## Selection of a crystal by maximum zone-centre phonon frequency without LO shift from crystals of space group P3m1 that contain sulfur

Which of 12 crystals of space group P3m1 that contain sulfur has a maximum zone-centre phonon frequency without LO shift of 442.31 cm⁻¹, within 4.00 cm⁻¹? The maximum zone-centre phonon frequency without LO shift is calculated with Stillinger-Weber in LAMMPS, one candidate at a time. Known values of the volume per atom, from previous calculations, for all candidates:

\begin{tabular}{lr}
\hline
candidate & volume per atom (Å³) \\
\hline
Zn3CdTeS3 & 23.3 \\
CdHg2S3 & 25.0 \\
ZnCd3S4 & 23.4 \\
Cd4Hg2Se3S3 & 26.3 \\
Cd3Hg5S8 & 25.0 \\
Cd4Se3S & 26.9 \\
Zn2Cd2TeSe2S & 25.8 \\
Zn2Cd4TeS5 & 24.5 \\
Hg8SeS7 & 25.5 \\
Cd8TeSe3S4 & 26.9 \\
Cd4Te2SeS & 29.9 \\
ZnHg3Se2S2 & 25.1 \\
\hline
\end{tabular}

Among crystals of space group P3m1 that contain sulfur, a larger volume per atom has mostly gone with a lower maximum zone-centre phonon frequency without LO shift in earlier results. The search uses this as a guide.

1. Run 1: CdHg2S3, with a maximum zone-centre phonon frequency without LO shift of 368.23 cm⁻¹.
2. This is too low, so the next candidate has a smaller volume per atom: Zn3CdTeS3, with 23.3 Å³. It gives 443.68 cm⁻¹.

This matches 442.31 cm⁻¹ within the tolerance. The search ends here.